**Matching a chosen mean nearest-neighbour distance within crystals with the fluorite structure that contain fluorine**

One at a time, 8 crystals with the fluorite structure that contain fluorine are calculated with LDA in VASP until one has a mean nearest-neighbour distance of 2.52 Å, within 0.01 Å. Each candidate's mean atomic mass is known beforehand. The values are as follows.

\begin{tabular}{lr}
\hline
candidate & mean atomic mass (u) \\
\hline
GeF2 & 37 \\
MgF2 & 21 \\
PbF2 & 82 \\
CaF2 & 26 \\
SnF2 & 52 \\
CdF2 & 50 \\
SrF2 & 42 \\
HgF2 & 80 \\
\hline
\end{tabular}

Earlier results for crystals with the fluorite structure that contain fluorine show that those with a higher mean atomic mass mostly have a larger mean nearest-neighbour distance. This guides the choice here, though the rule is drawn from crystals with the fluorite structure that contain fluorine only.

1. Starting with MgF2, the result is 2.10 Å.
2. Too low. The next candidate should have a higher mean atomic mass, so PbF2 (82 u) is tried. It gives 2.52 Å.

The crystal matches the target of 2.52 Å, so no further crystals need checking.